We determine the strain along [1-100] under uniaxial stress at which the volume per atom of Co3Si (P6_3/mmc) reaches 10.604 Å³ to within 0.010 Å³, using GFN1-xTB calculations in tblite 0.8.0. The settings considered here are limited to -3, -1.5, 0, +1.5 and +3 %.

An initial run at -3 % yields 10.399 Å³.

The result to date is too low. It is established that stretching a crystal usually gives it more volume, so the search continues with 0 %, for which a value of 10.482 Å³ is obtained.

A linear estimate from the two latest runs gives approximately +4.4 %. Running at the nearest available setting, +3 %, yields 10.598 Å³.

The target of 10.604 Å³ is reached at +3 %, where the value is 10.598 Å³. In total, three runs were needed.